### A search among films that contain arsenic for a given electron affinity

This search covers 14 films that contain arsenic. We seek an electron affinity of 4.4 eV within 0.1 eV. Each candidate is calculated in turn with r2SCAN in the unnamed plane-wave code. The table lists the band gap of each candidate, taken from earlier calculations.

| candidate | crystal structure | film | band gap (eV) |
|---|---|---|---|
| Ga4SbAsP2(11-20) | R3m | 6.1 Å | 0.47 |
| Ga2SbAs(11-20) | R3m | 10.4 Å | 0.77 |
| Ga2In3As5(11-20) | R3m | 4.2 Å | 1.86 |
| MgBe2As2(11-20) | P-3m1 | 11.3 Å | 1.17 |
| SrMg2As2(11-20) | P-3m1 | 4.4 Å | 1.78 |
| Ga3As2P(100) | Imm2 | 7.9 Å | 1.37 |
| CdGeAsP(11-20) | R3m | 8.1 Å | 0.37 |
| Al2Ga3Sb4As(100) | Imm2 | 8.6 Å | 0.76 |
| Zn7Al7As2P5S7(11-20) | – | 13 Å, As at the surface | 2.16 |
| Sr2Au2AsP(11-20) | P-6m2 | 4.4 Å | 0.93 |
| CuAsS(100) | Pnma | 5.6 Å | 0.49 |
| Ga2InAs3(100) | I-4m2 | 4.2 Å | 1.48 |
| In5AsP3N(010) | Imm2 | 4.1 Å | 0.74 |
| KNa2AsO4(100) | I-42m | 8.6 Å | 3.87 |

For films that contain arsenic, band gap and electron affinity mostly move in opposite directions in earlier results. A larger band gap therefore suggests a smaller electron affinity. The search begins with Ga2InAs3(100), which gives 3.8 eV. Below the target, the search moves to a smaller band gap and takes In5AsP3N(010) (0.74 eV). This gives 4.4 eV. The result is close enough to 4.4 eV, so this is the crystal looked for.